Candidates are 15 crystals of space group Imm2. Want minimum direct gap at 3.6 eV, within 0.1 eV. HSE06@PBE in GPAW, one at a time. Relaxation was done separately, with PBEsol. Known mean atomic mass for each candidate:

\begin{tabular}{lr}
\hline
candidate & mean atomic mass (u) \\
\hline
BaCaZr2O6 & 46 \\
Sn2SeS3 & 69 \\
AlGaInN3 & 42 \\
Al2GaSbP2 & 51 \\
SiGe2SnO8 & 35 \\
BeCd2SeS2 & 63 \\
Cd3Se2S & 88 \\
Zn2HgSe3 & 95 \\
TaNbN2 & 75 \\
Si2GeSn3N8 & 43 \\
Zn2CdSeS2 & 64 \\
AlGa4As5 & 68 \\
Si3Ge & 39 \\
In3AsP2 & 80 \\
ZnHgPbTe3 & 143 \\
\hline
\end{tabular}

Among crystals of space group Imm2, earlier results link a higher mean atomic mass to a smaller minimum direct gap in most cases. The choice follows this.

Started with AlGa4As5. Got 1.4 eV. Under target, so lower mean atomic mass next. Candidate SiGe2SnO8, mean atomic mass 35 u. Result: 3.6 eV. This crystal is the one we wanted. Search done after two runs.